The search covers 9 sheets that contain tellurium. For each candidate, CP2K calculates the electron affinity with LDA. The target is 4.80 eV, with a tolerance of 0.03 eV. r2SCAN+D3(BJ) was used for an earlier relaxation of the crystal structures.

The table below gives the known band gap of each candidate. The values are taken from earlier calculations.

| candidate | form | band gap (eV) |
|---|---|---|
| MoTe4Br | 2 layers | 0.95 |
| GaTe | 2 layers | 1.27 |
| Mo2TeS3 | single layer | 1.45 |
| In2Bi2Sb2Te9 | single layer | 0.38 |
| Mo5Te2Se8 | 2 layers | 1.14 |
| BiSb5Te9 | single layer | 0.67 |
| CrSiTe3 | 2 layers | 0.51 |
| GeBiTe3 | 4 layers | 0.42 |
| Bi2Sb2Te5Se | single layer | 0.67 |

For sheets that contain tellurium, earlier results show a trend. Where the band gap is larger, the electron affinity is mostly smaller. The choice of candidates follows this trend.

MoTe4Br is calculated first. It gives 4.21 eV. The value is too low. In2Bi2Sb2Te9 is calculated next, because its band gap of 0.38 eV is smaller. The result is 4.96 eV. From the two latest results, a linear estimate puts the target at a band gap of 0.50 eV. The next candidate is CrSiTe3, whose band gap is 0.51 eV. The calculation gives 4.78 eV. The target of 4.80 eV is met by this crystal. The search stops after three runs.